Search over pressure for a set lattice parameter c of ZrO (P-62m)

The question is which pressure brings the lattice parameter c of ZrO (P-62m) to 3.132 Å, within 0.004 Å. Calculations with mBEEF in VASP answer it. The set of possible settings is limited to 0, 5, 10, 15 and 20 GPa.

Run one is at 0 GPa. It gives 3.187 Å. The value so far is too high. It is known that pressure usually shortens the lattice parameters. This points to 5 GPa. The run there gave 3.166 Å.

The linear estimate from the last two runs is about 13.1 GPa. The closest setting on offer is 15 GPa. The result is 3.130 Å. The value falls inside the tolerance. The search took three runs in all.